Matching a target transverse speed of sound among crystals of space group R3 that contain arsenic

Which of 11 crystals of space group R3 that contain arsenic has a transverse speed of sound of 2.0 km/s, within 0.1 km/s? The transverse speed of sound is calculated with MACE-MPA-0 in MACE, one candidate at a time. The table below collects the volume per atom for every candidate, as found in earlier calculations.

| candidate | volume per atom (Å³) |
|---|---|
| BaCo2SbAsO8 | 14.896 |
| Li2TaAsO6 | 9.955 |
| KHgAs3O6 | 20.488 |
| LiHgAs3O6 | 19.711 |
| Li2NbAsO6 | 10.848 |
| Pt4SbAs7 | 19.066 |
| Na3AsH6O7 | 10.014 |
| Al8AsP7 | 19.571 |
| BaCo2AsPO8 | 13.392 |
| In8AsP7 | 24.809 |
| Ag6AsPO6 | 14.380 |

For crystals of space group R3 that contain arsenic, earlier results suggest that volume per atom and transverse speed of sound move in opposite directions: a larger volume per atom usually means a lower transverse speed of sound. This is how the candidates are chosen. For Na3AsH6O7, the first candidate, the result is 2.9 km/s. Too high, so a larger volume per atom is wanted next. Ag6AsPO6, with 14.380 Å³, gives 1.5 km/s. A straight line through the last two results puts the target at a volume per atom of about 12.821 Å³. Of the crystals left, BaCo2AsPO8 comes nearest, at 13.392 Å³, and gives 2.8 km/s. The runs are finished, with no crystal reaching the target. The search rule and the results collected so far suggest a volume per atom between 13.392 Å³ and 14.380 Å³. Among the candidates not yet tried, none falls between these two values. The best result came from Ag6AsPO6, at 1.5 km/s.